### Searching crystals that contain hydrogen for a chosen band gap

Among 16 crystals that contain hydrogen, we search for one whose band gap equals 0.97 eV to within 0.10 eV. Each candidate is calculated in turn with PBEsol+D3(BJ) in VASP. Structural relaxation had been carried out beforehand with r2SCAN+D3(BJ), and these structures were used without change.

We start from the mean atomic mass of the candidates, which is known and listed here.

| candidate | structure | mean atomic mass (u) |
|---|---|---|
| H2C7S6 | P-1 | 18.56 |
| CuH12C4N20Cl2 | P4nc | 12.17 |
| Te2H16C11 | P-1 | 13.91 |
| H4C4NO | C2/c | 8.21 |
| H4C5 | P2_1/c | 7.12 |
| H2C4SN | P2_1/c | 12.02 |
| CuH12C4Br2N20 | P4nc | 14.45 |
| Te2H3C4NO | P-1 | 30.57 |
| H16C11O2 | P-1 | 6.22 |
| H16C11S2 | P-1 | 7.32 |
| H10C14SNO | P2_1/c | 8.90 |
| H16Se2C11 | P-1 | 10.56 |
| H3Se2C4NO | P-1 | 21.73 |
| ZnH6C2 | P2_1/c | 10.61 |
| CuH12C4N20F2 | P4nc | 11.33 |
| H9C12S2NO | P2_1/c | 9.89 |

The choice of candidates is guided by earlier results for crystals that contain hydrogen, in which a higher mean atomic mass usually came with a smaller band gap. The search starts with H16Se2C11, whose band gap is found to be 1.29 eV. This is too high, so a crystal with a higher mean atomic mass is chosen next: CuH12C4N20Cl2, with a mean atomic mass of 12.17 u. It gives 0.72 eV. Fitting a straight line to the last two results places the target at a mean atomic mass of about 11.46 u. Among those left, CuH12C4N20F2 with 11.33 u comes closest, and the calculation returns 0.91 eV. That crystal meets the target within the tolerance, so the search concludes here, having taken three runs.